This search asks which biaxial strain in the (001) plane gives GaRu (CsCl type) a strain normal to the plane of 1.65 %, to within 0.20 %. Each step is a PBEsol calculation in VASP 6.6.1. Only the settings -1.5, -0.75, +0.75 and +1.5 % are available for calculation.

The first run, at −0.75 %, gives 0.82 %.

The value so far is too low. Since a crystal that is stretched in a plane usually gets thinner across it, the next run moves to −1.5 %, which gives 1.67 %.

That is within the tolerance, so the search stops here.

Between the runs, an interpolation puts the exact target of 1.65 % at about −1.482 %.